# Search for the biaxial strain in the (001) plane that gives WSnO5 (Pmc2_1) the wanted minimum direct gap

Calculations with PBEsol (Quantum ESPRESSO 7.5) were used to establish which biaxial strain in the (001) plane brings the minimum direct gap of WSnO5 (Pmc2_1) to 0.926 eV, with a tolerance of 0.030 eV. Runs are restricted to -1.5, -0.75, 0, +0.75 and +1.5 %.

Starting at 0 %, the calculation yields 0.759 eV. Because the value is too low and one point alone gives no direction, the next run is placed at +1.5 %. It yields 0.458 eV. Joining the last two runs by a straight line gives an estimate of about -0.83 %, and the closest setting that can be used, -0.75 %, gives 0.927 eV. This lies within the tolerance, so the search ends here.